## Finding the pressure that gives CoRh (R-3m) a wanted lattice parameter c

The aim is to find the pressure at which CoRh (R-3m) has a lattice parameter c of 12.320 Å, to within 0.010 Å. Runs are made with PBEsol in VASP. The calculations are limited to 0, 4, 8 and 12 GPa, and no other settings are possible.

The first run, at 4 GPa, gives 12.398 Å. The value so far is too high. Since pressure usually shortens the lattice parameters, the next setting should lie on the side that corrects this, so the next run uses 12 GPa. It gives 12.234 Å. Drawing a straight line through the last two points puts the target near 7.8 GPa. We run at 8 GPa, the closest setting, and get 12.314 Å. That is close enough to the target 12.320 Å, and the search ends after three runs.